# Finding the biaxial strain in the (0001) plane that sets the mean nearest-neighbour distance of Mn2CoIrGe2 (P-6m2)

Which biaxial strain in the (0001) plane brings the mean nearest-neighbour distance of Mn2CoIrGe2 (P-6m2) to 2.395 Å within 0.003 Å? Runs with PBEsol in the unnamed code answer this. The search is limited to -2, -1, 0, +1 and +2 %. Runs at other settings are not possible.

Starting at +1 % yields 2.442 Å.

So far the result is too high. We know that stretching a crystal usually moves its atoms apart. This points to -1 %, which gives 2.411 Å.

A straight line through the last two runs reaches the target near -2.0 %. The closest available setting is -2 %, which gives 2.396 Å.

That matches 2.395 Å within the tolerance, and the search is done.